**Screening crystals that contain iridium for a target mean nearest-neighbour distance**

We search 17 crystals that contain iridium for one with a mean nearest-neighbour distance of 2.35 Å within 0.02 Å, calculating mean nearest-neighbour distance with SevenNet-0 in SevenNet for one candidate at a time. Prior values of mean atomic mass for every candidate are given in the table below.

| candidate | mean atomic mass (u) |
|---|---|
| NiPt2IrSi4 (Pm) | 94.18 |
| TiCu2Ir (F-43m) | 91.79 |
| Ir4Si3Ge (R3) | 115.72 |
| TaRhIr2 (P4/mmm) | 167.07 |
| Sr3ZrIrO7 (I4mm) | 54.86 |
| IrRu3 (Pmm2) | 123.86 |
| Co3IrSi3Ge (R3) | 65.74 |
| HfNiIrSi2 (I-4m2) | 97.11 |
| IrMo (P-3m1) | 144.09 |
| Mn3Al3Ir2 (P-6m2) | 78.78 |
| FeNi2Ir (Heusler) | 91.36 |
| Co3IrMo4 (Pmm2) | 94.10 |
| Ni2IrRuSi4 (Pm) | 65.38 |
| IrRu (P4/nmm) | 146.64 |
| FeIr (R-3m) | 124.03 |
| CoNi2IrSi8 (Cm) | 49.43 |
| IrSi (CsCl type) | 110.15 |

Among crystals that contain iridium, previous calculations indicate that those with a higher mean atomic mass mostly have a larger mean nearest-neighbour distance, which is used to select the next candidate. Initial candidate: Co3IrMo4, with 2.61 Å. The next candidate, CoNi2IrSi8, has a lower mean atomic mass of 49.43 u, chosen because the last result was too high. Its result is 2.32 Å. From a linear fit to the last two results, the target corresponds to a mean atomic mass near 54.05 u. Sr3ZrIrO7, at 54.86 u, is calculated next: 2.17 Å. The value for Sr3ZrIrO7 does not follow the expected dependence on mean atomic mass. The search proceeds with the remaining candidates. As the last value lies below the target, TiCu2Ir, with a higher mean atomic mass of 91.79 u, follows. It yields 2.60 Å. A straight line through the last two results places the target at a mean atomic mass of about 70.32 u. The closest remaining candidate is Co3IrSi3Ge (65.74 u), which gives 2.34 Å. With this result, the crystal matching the target of 2.35 Å is found.